This section determines the share of In replaced by Sc for which In2O3 (R-3c) has a transverse speed of sound of 2.97 km/s, with a tolerance of 0.08 km/s. The calculations were done with the unnamed plane-wave code at the PBE level. Settings other than 0, 25, 50, 75 and 100 % cannot be run.

At 75 %, the calculated value is 3.97 km/s. The value lies above the target. To fix the direction, a further run at 100 % is made. It gives 4.61 km/s. A straight line through the last two points meets the target at about 36 %, so the next run is at 25 %, the nearest available setting. It gives 3.18 km/s. The change was in the right direction but too small. A run further on, at 0 %, yields 2.92 km/s. This meets the target of 2.97 km/s within the tolerance, and the search stops here.